### Locating the pressure at which CdO (rock salt) attains a prescribed density

For CdO (rock salt), the aim is to find the pressure at which the density comes to 7.943 g/cm³ within 0.020 g/cm³. Calculations with PBE, carried out in GPAW, settle the matter. The search is confined to the settings 0, 2, 4, 6 and 8 GPa, since these are the only ones at which a run can be made.

We begin at 0 GPa, where the calculation gives 7.896 g/cm³. It is known that pressure raises the density. With the current value too low, this fixes the side on which the search must continue, and the run with 4 GPa returned 8.130 g/cm³. The target thus lies between the results at 0 GPa and 4 GPa, so the next run is made at 2 GPa, between the two. It gives 8.016 g/cm³. The search ends without a setting that meets the tolerance. The neighbouring settings 0 GPa and 2 GPa give results on either side of 7.943 g/cm³, but neither lies close enough to it. The nearer of the two is 0 GPa, with 7.896 g/cm³, and a straight line between the two results reaches 7.943 g/cm³ at about 0.8 GPa.